Using PET-OMAD-S in UPET 0.3.1, we searched for the pressure at which the lattice parameter c of IrWMoO9 (P4mm) equalled 11.166 Å within 0.009 Å. The available settings were 0, 3, 6 and 12 GPa, and no calculations were made between or beyond them.

We began at 0 GPa and obtained 11.348 Å.

At this stage the value was too high. It is known that pressure usually shortens the lattice parameters. The search therefore continued with 3 GPa, and the result was 11.298 Å.

According to a straight line through the two latest points, the target lay near 10.9 GPa. A run at 12 GPa, as close to this as possible, gave 11.167 Å.

This was within the tolerance of the target, and the search ended after three runs.

The following table summarises the runs in the order in which they were done.

```
pressure (GPa)   c (Å)
0               11.348
3               11.298
12              11.167
```